**Finding the biaxial strain in the (001) plane at which NbC (rock salt) has the desired mean nearest-neighbour distance**

Calculations with PBEsol, run in VASP, are used to find the biaxial strain in the (001) plane that gives NbC (rock salt) a mean nearest-neighbour distance of 2.218 Å within 0.001 Å. The available settings are limited to 0, +0.8, +1.6 and +2.4 %, and no runs can be made at other values.

The initial run at 0 % gives a value of 2.224 Å. The first value, obtained at the extreme setting, exceeds the target. Only one side is left open, and the next run, with +0.8 %, gives 2.218 Å. This is within the tolerance, and the search ends here.